Target: a density of 5.170 g/cm³ for ZnSe2C2 (Pc), within 0.020 g/cm³. Calculations with PET-MAD-S 1.6 in UPET search over biaxial strain in the (010) plane. Only the settings -2.4, -1.2, 0, +1.2 and +2.4 % are available for runs.

A first calculation at 0 % yields 5.216 g/cm³.

So far the result is too high, and stretching a crystal usually lowers its density. The search therefore moves to +1.2 %: 5.118 g/cm³.

No setting meets the target of 5.170 g/cm³. It lies between the results of the neighbouring settings 0 % and +1.2 %, but neither is within tolerance. The closest is 0 %, at 5.216 g/cm³. A straight line between the two results reaches the target at about +0.6 %.